My aim in this section is to find the biaxial strain in the (0001) plane at which MgBr2 (CdI2 type) attains an in-plane stress of −0.8 GPa, to within 0.1 GPa. The calculations were done with LDA, using CP2K. Calculations are available only at the following settings: -1, -0.5, +0.5 and +1 %.

The first run, at +1 %, gives 0.7 GPa. It is known that more stretching needs more tensile stress. With the current value too high, this points me towards +0.5 %, where the result is 0.4 GPa. The straight line through the previous two results meets the target near −1.50 %. I chose −1 % as the closest setting and obtained −0.8 GPa. The result falls within the tolerance, and three runs were enough to reach it.

I summarise the runs of this section in the table below, keeping the order in which they were done.

```
strain (%),in-plane stress (GPa)
1,0.7
0.5,0.4
-1,-0.8
```